This search goes through 12 crystals of space group P6/mmm to find a shear modulus of 89 GPa, within 2 GPa. One candidate is calculated at a time, using PET-OMat-S in UPET.

Earlier calculations give the formation energy for each candidate, as listed below.

```
candidate  formation energy (eV/atom)
ZrCo3P2                        −0.716
NaLaCu10                       −0.051
LaNi2Si3                       −0.603
ThCo2                          −0.231
CaHfCu10                       −0.058
ZnCo                            0.083
YCo6Ge6                        −0.345
ZrCr3B2                        −0.292
TiFe6Si6                       −0.463
LaPd3Pt2                       −0.638
CeCo3Ag2                        0.139
ZrB2                           −0.995
```

In crystals of space group P6/mmm, as earlier results show, the shear modulus mostly falls as the formation energy rises: a higher formation energy goes with a lower shear modulus. This guides the search. For a start, CeCo3Ag2 is taken. Its shear modulus is 46 GPa. The result is below the target. A crystal with a lower formation energy is next, CaHfCu10 at −0.058 eV/atom, and it gives 46 GPa. That is too low, so the next candidate has a lower formation energy: YCo6Ge6, with −0.345 eV/atom. It gives 85 GPa. Too low. The search moves to a lower formation energy and takes TiFe6Si6 (−0.463 eV/atom). Its result is 90 GPa. This is the crystal the search was aiming for.